Searching crystals that contain nickel for a target Young's modulus

We search 10 crystals that contain nickel for a Young's modulus of 129 GPa, with a tolerance of 4 GPa, calculating one candidate at a time with CHGNet 0.3.0 in the chgnet package. From previous calculations we already know the volume per atom of each candidate. These values are collected in the following table.

```
candidate        structure  volume per atom (Å³)
InNi2PO6                R3                 10.03
Ni3Ge           Cu3Au type                 11.36
Cs2NiF6              Fm-3m                 20.52
NiSi                P4/mmm                 11.14
Cr3NiO6                 R3                 10.10
TiNiO3                 R-3                 10.38
Mg2Ni         antifluorite                 19.19
TiZn2Ni2SiO8          Imm2                 10.42
InNi2AsO6               R3                 10.74
NiCuO4                Imma                 11.28
```

In earlier results for crystals that contain nickel, crystals with a larger volume per atom have usually had a lower Young's modulus. The search makes use of this trend.

First, InNi2PO6 is calculated, giving a Young's modulus of 141 GPa.

This is too high, so the next candidate should have a larger volume per atom: NiSi, with 11.14 Å³. It gives 115 GPa.

A straight line through the last two results puts the target at a volume per atom of about 10.54 Å³. Of the remaining candidates, TiZn2Ni2SiO8 comes nearest (10.42 Å³), and it gives 127 GPa.

This is the crystal we were looking for, so the search stops here.